### Selecting from beryllium vacancies by defect formation energy

Among 10 beryllium vacancies, which reaches a defect formation energy of 11.116 eV to within 0.400 eV? Calculations with the unnamed plane-wave code at the r2SCAN level, one crystal at a time, decide it. From earlier calculations, the candidates have the following maximum shifts of a host atom:

<table>
<tr><th>candidate</th><th>crystal structure</th><th>defect</th><th>max. shift of a host atom (Å)</th></tr>
<tr><td>BeCdSn2As4</td><td>I-42m</td><td>Be vacancy, cell of 31 atoms</td><td>0.18</td></tr>
<tr><td>Be12Pt</td><td>I4/mmm</td><td>Be vacancy (site 2 of 3), cell of 51 atoms</td><td>0.09</td></tr>
<tr><td>ZnBe5O6</td><td>Cm</td><td>Be vacancy (site 5 of 5), cell of 35 atoms</td><td>0.27</td></tr>
<tr><td>ZrBe5</td><td>P6/mmm</td><td>Be vacancy (8-fold site), cell of 53 atoms</td><td>0.08</td></tr>
<tr><td>KBe2BO3F2</td><td>R32</td><td>Be vacancy, cell of 35 atoms</td><td>0.36</td></tr>
<tr><td>ZrHfBe10</td><td>P6/mmm</td><td>Be vacancy (site 3 of 3), cell of 35 atoms</td><td>0.07</td></tr>
<tr><td>MgBe2As2</td><td>P-3m1</td><td>Be vacancy, cell of 44 atoms</td><td>0.12</td></tr>
<tr><td>RbBe2BO3F2</td><td>R32</td><td>Be vacancy, cell of 35 atoms</td><td>0.35</td></tr>
<tr><td>Be4Se3S</td><td>P-43m</td><td>Be vacancy, cell of 63 atoms</td><td>0.11</td></tr>
<tr><td>YNbBe2Si2</td><td>P-3m1</td><td>Be vacancy, cell of 23 atoms</td><td>0.13</td></tr>
</table>

For beryllium vacancies, earlier results mostly pair a larger maximum shift of a host atom with a higher defect formation energy, and this guides the search.

1. The first candidate is the Be vacancy in YNbBe2Si2, with a defect formation energy of 0.769 eV.
2. Below the target, hence the Be vacancy in KBe2BO3F2 next, whose maximum shift of a host atom of 0.36 Å is larger. Result: 10.923 eV.

This lies close enough to the target of 11.116 eV, which makes this crystal the answer.